## Mean nearest-neighbour distance of InPtSn (half-Heusler) as a function of strain along [001] under uniaxial stress

Calculations in SIESTA with PBEsol are used here. They should find the strain along [001] under uniaxial stress at which InPtSn (half-Heusler) reaches a mean nearest-neighbour distance of 2.7878 Å, within 0.0005 Å. Only a limited set of settings is available. It consists of 0, +1.2, +2.4 and +3.6 %.

The first run, at +2.4 %, gives 2.7947 Å.

We know that stretching a crystal usually moves its atoms apart. The current value is too high. This points to 0 % as the next setting. The result is 2.7880 Å.

It meets the tolerance. In total the search took two runs.